At which biaxial strain in the (11-20) plane does the volume per atom of ZrMo2N3 (P6_322) come to 10.46 Å³, within 0.03 Å³? Runs with LDA in VASP 6.6.1 were made to find out. Runs were possible only at the following settings: -2.4, -1.2, 0, +1.2 and +2.4 %.

The first run, at 0 %, gave 10.35 Å³.

With the value so far too low, the search moved to the side indicated by the physics, because stretching a crystal usually gives it more volume. The run at +1.2 % gave 10.48 Å³.

This was within the tolerance, and the search ended after two runs.

By interpolation, 10.46 Å³ itself corresponded to about +1.02 %.